Here's a search through 11 crystals of three elements for a volume per atom of 11.21 Å³ (tolerance 0.60 Å³). Each volume per atom is a PBE calculation in VASP 6.6.1, done one candidate at a time.

These are the candidates, along with their mean atomic mass, which is already known:

\begin{tabular}{lrr}
\hline
candidate & structure & mean atomic mass (u) \\
\hline
Ca3Sn3N2 & P-3m1 & 63.0 \\
Tl3BiO4 & P1 & 110.8 \\
Ga4AsP3 & P1 & 55.8 \\
HfMoTe5 & P3m1 & 130.3 \\
Be2WN3 & Cmmm & 40.6 \\
Be3Pd2S & P6/mmm & 45.3 \\
V2SiN2 & P4/mmm & 31.6 \\
TlAgS2 & P-4m2 & 94.1 \\
TiPb3O & Pm-3m & 137.1 \\
CaLuH5 & P4/mmm & 31.4 \\
LuGeO & P-6m2 & 87.9 \\
\hline
\end{tabular}

For crystals of three elements, earlier results suggest that those with a higher mean atomic mass mostly have a larger volume per atom too. That helps narrow down which candidate to try.

First up: LuGeO, with a volume per atom of 16.98 Å³. That's above the target. Next is Ga4AsP3, whose mean atomic mass is lower at 55.8 u, and it gives 21.57 Å³. Ga4AsP3 went in the opposite direction to what the mean atomic mass suggested, so the mean atomic mass is only a rough guide. Since the result is above the target, I picked a crystal with a lower mean atomic mass, V2SiN2 with 31.6 u, and got 12.01 Å³. Too high. Moving to a lower mean atomic mass, the next candidate is CaLuH5 (31.4 u), which gives 11.30 Å³. It's within the tolerance, so this is the one. Total: four runs.